Calculations at the r2SCAN+D3(BJ) level in VASP 6.6.1 were used to locate the pressure at which VW3Se2S6 (P3m1) attains a mean nearest-neighbour distance of 2.4048 Å, to within 0.0007 Å. Runs can be carried out only at 0, 1, 2 and 4 GPa, with no intermediate settings.

At 4 GPa, the initial run returns 2.3981 Å. It is known that pressure usually brings the atoms closer together. As the value reached so far is too low, the search moves to the side this points to, where 1 GPa gives 2.4087 Å. From a straight line through the last two points, the target should lie at roughly 2.1 GPa. The run at 2 GPa, the nearest setting available, yields 2.4050 Å. With this result inside the tolerance, the search stops, having taken three runs in total.

The following table gathers the complete set of runs from the preceding discussion, ordered as they were made.

```
pressure (GPa)  mean nearest-neighbour distance (Å)
4                                            2.3981
1                                            2.4087
2                                            2.4050
```